Which of 8 films with (11-20) faces has a surface energy of 0.25 J/m², within 0.03 J/m²? We calculate the surface energy for one candidate at a time with PET-OMat-S in UPET 0.3.1. For reference, the following table lists the mean nearest-neighbour distance of each candidate, taken from earlier calculations.

```
candidate	crystal structure	film	mean nearest-neighbour distance (Å)
TaN(11-20)	WC type	5.9 Å	2.1125
CdHgSeS(11-20)	R3m	4.2 Å	2.5255
LaAlO3(11-20)	R-3c	5.4 Å	1.9571
Ga3As2P(11-20)	P3m1	9.9 Å	2.4197
GaInSbP(11-20)	P3m1	6.3 Å	2.5204
CdPb4Te4S(11-20)	R3m	4.4 Å	2.9049
AlInSbAs(11-20)	R3m	6.4 Å	2.5950
AlP(11-20)	wurtzite	13.5 Å	2.3542
```

For films with (11-20) faces, a larger mean nearest-neighbour distance has mostly gone along with a lower surface energy in earlier results. That trend guides which candidate to try.

We begin with Ga3As2P(11-20), whose surface energy comes out as 0.58 J/m². That is too high, so we turn to a crystal with a larger mean nearest-neighbour distance: CdHgSeS(11-20), whose mean nearest-neighbour distance is 2.5255 Å. It gives 0.16 J/m². The last two results, joined by a straight line, suggest a mean nearest-neighbour distance of about 2.5028 Å. The closest remaining match is GaInSbP(11-20), with 2.5204 Å, giving 0.26 J/m². That makes it the crystal the search was after, and it ends after three runs.